# Which pressure gives Zn2GeSnN4 (Pc) the wanted minimum direct gap

Runs with PBEsol in VASP are used to locate the pressure at which the minimum direct gap of Zn2GeSnN4 (Pc) equals 0.908 eV, within 0.009 eV. The structures used here were first relaxed with PBE. The calculations can be done at 0, 2.5, 5 and 7.5 GPa and at no other settings.

Run 1, at 0 GPa, gives 0.737 eV. The starting setting was the end of the available range, and its value was too low. The search can move in one direction only. Next: 5 GPa, giving 0.857 eV.

The last two runs, joined by a straight line, put the target near 7.1 GPa. At 7.5 GPa, the nearest setting, the result is 0.911 eV. The target was 0.908 eV, and this result is within tolerance. Done.